## Matching a required volume per atom among crystals that contain indium

The search is for a crystal among 9 crystals that contain indium whose volume per atom is 21.676 Å³, within 0.700 Å³. Candidates are calculated one at a time with PET-OMAD-S+D3(BJ) in UPET 0.3.1.

The search can draw on the mean atomic mass of each candidate, already known and given in the table below.

| candidate | structure | mean atomic mass (u) |
|---|---|---|
| AlIn4As5 | R3m | 86 |
| Al3InAs2P2 | C2 | 51 |
| GaIn4Sb2As3 | Cm | 100 |
| Sc2GaIn3N6 | C2/m | 49 |
| Sc2GaInN4 | P-42m | 41 |
| ScInN2 | I4_1/amd | 47 |
| GaInP2 | Pmn2_1 | 62 |
| In4Sb3As | P-43m | 112 |
| GaIn4As5 | Cm | 90 |

Earlier results for crystals that contain indium show that those with a higher mean atomic mass mostly have a larger volume per atom. This relation guides the choice among the candidates.

1. The search starts with Sc2GaIn3N6, which gives 11.337 Å³.
2. To raise the value, a crystal with a higher mean atomic mass is needed. AlIn4As5, with 86 u, gives 26.296 Å³.
3. Too high a result calls for a lower mean atomic mass. The choice falls on GaInP2, whose mean atomic mass is 62 u, and it gives 22.010 Å³.

The value matches 21.676 Å³ within the tolerance, so this is the crystal sought.